Here is the search for a maximum zone-centre phonon frequency without LO shift of 699.80 cm⁻¹, within 10.00 cm⁻¹, among 11 crystals of space group P3m1. Each candidate was calculated in turn with rVV10 in the unnamed code.

Earlier calculations already give the bulk modulus of every candidate, listed below.

| candidate | bulk modulus (GPa) |
|---|---|
| Mo4Te5S3 | 46.7 |
| WSnSe2S2 | 41.9 |
| TaW3Se2S6 | 56.9 |
| GeBi3SbTe7 | 36.0 |
| W2Te3Se | 43.4 |
| TiSnSe2S2 | 37.1 |
| W2MoO6 | 109.8 |
| Ti2TeSe2S | 37.0 |
| HfZnGe2O5 | 51.3 |
| Mo4Te3Se3S2 | 46.8 |
| Sc2GeSb2Te7 | 37.2 |

The guide here was a trend from earlier results for crystals of space group P3m1, in which a higher bulk modulus mostly comes with a higher maximum zone-centre phonon frequency without LO shift. I started with TaW3Se2S6, which gave 402.39 cm⁻¹. To bring the value up, I chose W2MoO6, with a higher bulk modulus of 109.8 GPa, and it gave 697.18 cm⁻¹. Since this is within the tolerance, this crystal is the answer, found after two runs.